Task for KLaHf2O6 (Amm2): tune the pressure until the lattice parameter a hits 8.230 Å, within 0.005 Å. All runs use PET-OMat-S in UPET 0.3.1. We can run the calculations only at 0, 2.5, 5 and 7.5 GPa.

Starting point 0 GPa. Result: 8.298 Å. The value so far is too high. Since pressure usually shortens the lattice parameters, the next run moves to 5 GPa, which gives 8.229 Å. That lies close enough to 8.230 Å, and the search ends after two runs. Between the runs, interpolation places exactly 8.230 Å at roughly 4.93 GPa.